The aim is to find, among 15 films with (11-20) faces, a crystal whose surface energy equals 0.491 J/m² to within 0.060 J/m². Candidates are evaluated successively by PBE calculations with VASP 6.6.1.

The mean nearest-neighbour distance of each candidate, known from earlier calculations, is listed below.

| candidate | crystal structure | film | mean nearest-neighbour distance (Å) |
|---|---|---|---|
| K5BrCl4(11-20) | R-3m | 6.8 Å | 3.1496 |
| NiPd(11-20) | R-3m | 4.0 Å | 2.4984 |
| CdS(11-20) | wurtzite | 6.3 Å | 2.5061 |
| SrCaTeS(11-20) | R3m | 8.8 Å | 2.8642 |
| Cu(11-20) | hcp | 3.8 Å | 2.4798 |
| MgPbTeSe(11-20) | R3m | 8.5 Å | 2.7096 |
| ScAlO3(11-20) | R-3 | 5.1 Å | 1.8772 |
| CsRbF2(11-20) | R-3m | 6.3 Å | 2.8613 |
| HfTiN2(11-20) | P-6m2 | 7.6 Å | 2.0796 |
| TlBi2(11-20) | P6/mmm | 14.4 Å | 3.2808 |
| SrMg2Bi2(11-20) | P-3m1 | 4.8 Å | 2.9983 |
| Si3C(11-20) | R3m | 6.8 Å | 1.9878 |
| AgBiS2(11-20) | R-3m | 4.0 Å | 2.4414 |
| GeSnTeS(11-20) | R3m | 6.3 Å | 2.5898 |
| InCuO2(11-20) | P3m1 | 7.0 Å | 1.9916 |

Earlier results for films with (11-20) faces show that those with a larger mean nearest-neighbour distance mostly have a lower surface energy. This tendency guides the choice of candidates.

The first candidate is NiPd(11-20), with a calculated surface energy of 1.716 J/m². With the result too high, K5BrCl4(11-20) is selected for its larger mean nearest-neighbour distance (3.1496 Å). Its calculated value is 0.252 J/m². From a straight line through the last two results, a mean nearest-neighbour distance of about 3.0433 Å is expected to meet the target. The remaining candidate nearest to this is SrMg2Bi2(11-20), at 2.9983 Å, giving 0.438 J/m². Its result meets the target of 0.491 J/m², so this is the crystal that was looked for.